The task is to find the share of Br replaced by I at which the mean nearest-neighbour distance of CsPbBr3 (cubic perovskite) reaches 3.4442 Å, within 0.0100 Å. r2SCAN calculations in VASP provide the answer. The setup permits calculations at 0, 33.3, 66.7 and 100 % and at no other settings.

The search begins at 33.3 %, which gives 3.2618 Å. With the value too low and only one run done, we test 0 % to find the direction. It returns 3.2181 Å.

The last step goes the wrong way, so the next run moves to the other side, 100 %. It gives 3.4377 Å. The target is met at 100 %, where the value is 3.4377 Å. The search uses three runs.

The table below gives the full sequence of runs, in the order in which we made them.

| share replaced (%) | mean nearest-neighbour distance (Å) |
|---|---|
| 33.3 | 3.2618 |
| 0 | 3.2181 |
| 100 | 3.4377 |